Calculations with PBEsol in Quantum ESPRESSO, done for one candidate at a time, are used to find which of 13 films that contain boron has an electron affinity of 3.163 eV, within 0.200 eV.

From earlier calculations, the mean nearest-neighbour distance of every candidate is already known, as listed below.

| candidate | crystal structure | film | mean nearest-neighbour distance (Å) |
|---|---|---|---|
| Ba2CaB2O6(100) | C2/m | 12.6 Å | 1.7151 |
| InBAsN(11-20) | R3m | 6.9 Å | 1.7743 |
| GaBP2(11-20) | P3m1 | 7.0 Å | 2.0278 |
| B2PN(11-20) | P3m1 | 5.8 Å | 1.5680 |
| AlGaB2N4(11-20) | P3m1 | 5.7 Å | 1.5512 |
| Al5B2N7(110) | – | 11 Å, B at the surface | 1.7410 |
| BP(110) | zinc blende | 6.4 Å | 1.9076 |
| AlGa2B3N6(010) | Cm | 4.3 Å | 1.5809 |
| ScBS3(100) | I-4m2 | 6.8 Å | 2.0643 |
| LaBO3(010) | Pnma | 10.2 Å | 1.5712 |
| LiBO2(010) | P2_1/c | 8.7 Å | 1.4864 |
| Al2B2PN3(010) | Cm | 4.0 Å | 1.6567 |
| GaBN2(11-20) | R3m | 8.6 Å | 1.6052 |

Among films that contain boron, a larger mean nearest-neighbour distance has mostly gone with a larger electron affinity in earlier results, and the search uses this as a guide. The search begins with LaBO3(010), which gives 2.647 eV. For Al2B2PN3(010), chosen for its larger mean nearest-neighbour distance of 1.6567 Å after a result that was too low, the calculation gives 4.475 eV. Linear estimate from the last two results: a mean nearest-neighbour distance of about 1.5953 Å. Nearest among those left is GaBN2(11-20) with 1.6052 Å. Its result is 3.217 eV. This is the crystal that was looked for, and the search ends here.